The aim is to identify which of 14 crystals that contain sulfur has a density of 5.4 g/cm³, to within 0.1 g/cm³. The density is calculated with r2SCAN+D3(BJ)-ATM in the unnamed plane-wave code, one candidate at a time.

The table below gives the mean atomic mass of the candidates, known before the search begins.

<table>
<tr><th>candidate</th><th>structure</th><th>mean atomic mass (u)</th></tr>
<tr><td>Cu2S</td><td>P4_32_12</td><td>53.1</td></tr>
<tr><td>Ag2S</td><td>Pn-3m</td><td>82.6</td></tr>
<tr><td>ZrPtSe2S2</td><td>P2/m</td><td>84.7</td></tr>
<tr><td>SiSeS</td><td>P3m1</td><td>46.4</td></tr>
<tr><td>ZnHg2TeS2</td><td>Imm2</td><td>109.7</td></tr>
<tr><td>SnTeS</td><td>P4_2mc</td><td>92.8</td></tr>
<tr><td>BaZnSO</td><td>Cmcm</td><td>62.7</td></tr>
<tr><td>HfSn2Se3S3</td><td>P3m1</td><td>83.2</td></tr>
<tr><td>CuS</td><td>P6_3mc</td><td>47.8</td></tr>
<tr><td>Ta2S5</td><td>Cmmm</td><td>74.6</td></tr>
<tr><td>WSeS</td><td>P-6m2</td><td>98.3</td></tr>
<tr><td>Zr3Se4S2</td><td>C2/m</td><td>72.6</td></tr>
<tr><td>HfS2</td><td>P2_1/c</td><td>80.9</td></tr>
<tr><td>MoSeS</td><td>P6_3mc</td><td>69.0</td></tr>
</table>

Among crystals that contain sulfur, a higher mean atomic mass has generally been found to accompany a higher density in earlier results. The selection of candidates is guided accordingly.

1. The search begins with Zr3Se4S2, for which the calculation gives 4.8 g/cm³.
2. To raise the result, a candidate with a higher mean atomic mass is selected, namely Ag2S (82.6 u). It yields 5.3 g/cm³.

This crystal is therefore the one that was sought, and the search ends after two runs.